## Biaxial strain in the (001) plane as a control on the in-plane stress of MgZn2CdTe4 (Cm)

This section traces a search for the biaxial strain in the (001) plane at which the in-plane stress of MgZn2CdTe4 (Cm) equals -0.94 GPa, within 0.09 GPa, based on PBEsol calculations performed in GPAW. No settings other than -1.5, -0.75, +0.75 and +1.5 % were considered in the runs.

We begin at -0.75 %, where the calculation yields -0.47 GPa. The current value is too high, and the physics offers a clear guide here: more stretching needs more tensile stress. Following this, the search turns to -1.5 %, where the value is -0.95 GPa. The value falls within the tolerance, and the search stops here, having used two runs. Interpolated between the runs, the setting for exactly -0.94 GPa is about -1.484 %.